For LaTaO4 (P2_1/c), we seek the strain along [100] under uniaxial stress at which the uniaxial stress comes to -1.09 GPa within 0.20 GPa, using PBEsol calculations in VASP. Calculations are available only at -1.5, -0.75, +0.75 and +1.5 %, so the answer must be chosen from these settings.

In the first run, at -1.5 %, the value obtained is -2.41 GPa. Because more stretching needs more tensile stress, a value that is too low calls for a move to -0.75 %. That setting gives -1.18 GPa. The result is within the tolerance, which ends the search after two runs.